For KHF2 (I4/mcm), the lattice parameter c is to be brought to 6.6608 Å, within 0.0500 Å, by varying the pressure. Calculations with PBEsol in SIESTA 5.4.2 supply the values. No setting other than 0, 4, 8 and 16 GPa is available for a run.

At 0 GPa, the starting point, the result is 6.7586 Å. It is established that pressure usually shortens the lattice parameters. With the value so far too high, the search continues at 8 GPa. The result is 6.2950 Å. Since the target falls between the values at 0 GPa and 8 GPa, 4 GPa is tried next. It gives 6.4901 Å. The target of 6.6608 Å falls between the results of the neighbouring settings 0 GPa and 4 GPa. Both results lie outside the tolerance, so no setting is found. Of the two, 0 GPa comes closest, with 6.7586 Å. Interpolating linearly gives about 1.5 GPa.